# Finding the share of Si replaced by Ge that gives SiO2 (P6_3/mmc) a chosen lattice parameter c

The question now is at which share of Si replaced by Ge the lattice parameter c of SiO2 (P6_3/mmc) reaches 9.007 Å, to within 0.030 Å. I answer it with rigid-ion Morse calculations in LAMMPS 22 Jul 2025. The runs I have available cover 0, 25, 50, 75 and 100 % and nothing in between.

To start, I take 0 % and get 8.561 Å. Since the first run sat at the edge of the range and fell short, I can only move in one direction. I take 50 % and obtain 8.859 Å.

A linear estimate based on the last two runs points to about 75 %. At 75 %, the nearest available setting, the result is 9.024 Å. This is near enough to 9.007 Å, and the search is finished.

I collect every run from the steps above in the following table, in the order in which they were made.

| share replaced (%) | c (Å) |
|---|---|
| 0 | 8.561 |
| 50 | 8.859 |
| 75 | 9.024 |